For Fe2CoNi (Heusler), the question was which pressure would bring the volume per atom to 10.492 Å³, within 0.020 Å³. Runs with SevenNet-l3i5 in SevenNet were made to settle it. Only 0, 3, 6 and 12 GPa were open to calculation, so the answer had to be chosen from among these values.

The first run, at 0 GPa, gave 10.748 Å³.

At this stage the value was too high. It is known that pressure lowers the volume per atom. The search therefore continued with 6 GPa, and the result was 10.492 Å³. The value was within the tolerance of the target, which ended the search.